This section searches 10 crystals of space group R3m for an elastic constant C11 of 35 GPa, within 8 GPa. Calculations are done individually with GPAW, using PBEsol. Values of mean nearest-neighbour distance for each candidate, from earlier calculations, are listed below.

| candidate | mean nearest-neighbour distance (Å) |
|---|---|
| InCdBiTe | 2.8493 |
| CsGeI3 | 3.0930 |
| CuAuI2 | 2.6246 |
| MnInCl3 | 2.5859 |
| MnCdTeSe | 2.6183 |
| MnInBr3 | 2.7102 |
| MnInF3 | 2.1973 |
| AlBAsN | 1.7908 |
| CsGeBr3 | 2.8828 |
| Al2CS | 2.0364 |

Earlier results for crystals of space group R3m show that those with a larger mean nearest-neighbour distance mostly have a lower elastic constant C11. This guides the choice of candidates. Starting with CuAuI2, the result is 55 GPa. Since the value is above the target, MnInBr3 is chosen next for its larger mean nearest-neighbour distance of 2.7102 Å. It yields 47 GPa. A linear estimate from the last two results gives a mean nearest-neighbour distance of roughly 2.8386 Å. The closest remaining candidate is InCdBiTe (2.8493 Å), with a result of 62 GPa. Contrary to expectation, InCdBiTe lies further from the target. Factors other than the mean nearest-neighbour distance evidently matter, and the search goes on. Since the value is above the target, CsGeBr3 is chosen next for its larger mean nearest-neighbour distance of 2.8828 Å. It yields 34 GPa. The result matches the target, which identifies this crystal as the one sought and ends the search.